**Search for a given mean nearest-neighbour distance among crystals of space group Pmn2_1**

The target is a mean nearest-neighbour distance of 2.40 Å, within 0.02 Å, among 10 crystals of space group Pmn2_1. Each candidate is calculated in turn with MACE-MPA-0, using MACE. Below, the candidates appear with their mean atomic mass, which is known in advance.

| candidate | mean atomic mass (u) |
|---|---|
| GaInP2 | 61.62 |
| MgZnO2 | 30.42 |
| ZrTiN | 51.03 |
| CrHO2 | 21.25 |
| MgSnO2 | 43.75 |
| MnCoSeC | 51.21 |
| Al2PCl | 30.10 |
| In2TeSe | 109.05 |
| CaBi2O6 | 61.56 |
| HfTiO4 | 48.39 |

For crystals of space group Pmn2_1, earlier results show that the mean nearest-neighbour distance is mostly larger where the mean atomic mass is higher. This rule guides which candidate comes next. A first calculation, for CrHO2, yields 1.39 Å. With the result too low, In2TeSe is chosen for its higher mean atomic mass of 109.05 u. It returns 2.74 Å. Since the result exceeds the target, GaInP2 follows, its mean atomic mass being lower at 61.62 u. The result is 2.43 Å. Joining the two latest results by a straight line points to a mean atomic mass of roughly 57.03 u. CaBi2O6, with 61.56 u, is nearest among those left and yields 2.16 Å. After four runs, the search ends without a match. The guiding rule and the values obtained place the mean atomic mass of the wanted crystal between 61.56 u and 61.62 u, yet no candidate left untried has a value in this interval. Closest was GaInP2, with 2.43 Å.